At which strain along [111] under uniaxial stress does the volume per atom of LaInCu2 (Heusler) reach 19.266 Å³, within 0.010 Å³? I answer this question with PBEsol calculations in the unnamed plane-wave code. The settings at which I am able to carry out runs are -4.5, -3, -1.5 and 0 %.

My first run is at 0 %. The result is 19.434 Å³.

My result is too high at this point. Since stretching a crystal usually gives it more volume, the next setting should be -1.5 %. It gives 19.358 Å³.

If I draw a straight line through the last two results, it meets the target near -3.3 %. I run the closest available setting, -3 %, and obtain 19.268 Å³.

That meets the tolerance, and the search is complete.